# Adjusting the pressure to reach a target maximum atomic spin moment in HfRuSn2O6 (P4/mmm)

At which pressure does the maximum atomic spin moment of HfRuSn2O6 (P4/mmm) reach 0.77 μB? We allow a tolerance of 0.01 μB and find the answer with revPBE calculations in SIESTA 5.4.2. These calculations did not relax the structures themselves. The structures had already been relaxed with PBEsol. The settings available to us are limited to 0, 4, 8 and 16 GPa, so the search has to stay within these values.

The first run, at 16 GPa, gives 0.58 μB.

With 8 GPa, the next run gives 0.70 μB. We chose this setting because the first run, made at one end of the range, gave a value that was too low, which leaves only the settings on one side.

A straight line through the last two runs reaches the target at about 3.3 GPa. The nearest setting available is 4 GPa, and it gives 0.77 μB.

This is close enough to the target of 0.77 μB, so the search ends after three runs.